The task is to find which of 10 crystals that contain tin has a minimum direct gap of 1.51 eV, within 0.07 eV. Single-candidate runs with SCAN+rVV10 in VASP are used. The candidates and their mean nearest-neighbour distance, taken from earlier calculations:

| candidate | mean nearest-neighbour distance (Å) |
|---|---|
| MgSn2S3 (Immm) | 2.6991 |
| CdSnPb2Se4 (R3m) | 2.9539 |
| Sn4TeS7 (P3m1) | 2.6026 |
| SnS2 (CdI2 type) | 2.5691 |
| BaCaSn2O6 (P4/mmm) | 2.1972 |
| LaTaSn2O6 (Fm-3m) | 2.2176 |
| ZrSn3Se8 (P-3m1) | 2.7105 |
| SrCaSn2O6 (P4/mmm) | 2.1828 |
| BeSnP2 (I-42d) | 2.2688 |
| SiSnPb2P4 (I-4) | 2.4435 |

For crystals that contain tin, earlier results indicate that the minimum direct gap is mostly smaller when the mean nearest-neighbour distance is larger. This is used to select candidates.

Starting with BaCaSn2O6 gives 2.11 eV.

Too high. Moving to a larger mean nearest-neighbour distance, SiSnPb2P4 (2.4435 Å) is calculated next and gives 0.55 eV.

A straight line through the last two results puts the target at a mean nearest-neighbour distance of about 2.2919 Å. Of the remaining candidates, BeSnP2 comes nearest (2.2688 Å). It gives 1.30 eV.

The straight line through the two latest results reaches the target near a mean nearest-neighbour distance of 2.2199 Å. The nearest candidate left is LaTaSn2O6, at 2.2176 Å, which gives 1.50 eV.

This meets the target within the tolerance, and the search among the crystals ends here.